Finding the strain along [1-100] under uniaxial stress that gives TiB2 (P6/mmm) the density we want

We now use UPET 0.3.1 and PET-MAD-S 1.6 to find out at what strain along [1-100] under uniaxial stress the density of TiB2 (P6/mmm) comes to 4.412 g/cm³, allowing a tolerance of 0.009 g/cm³. We are limited to a fixed set of settings here, namely -2.4, -1.2, 0, +1.2 and +2.4 %, so no other values can be chosen.

The first run, at 0 %, gives 4.502 g/cm³. So far the value is too high. Since stretching a crystal usually lowers its density, the next setting to try is +2.4 %, which gives 4.413 g/cm³. The result is close enough to the target value of 4.412 g/cm³, so no further runs are needed.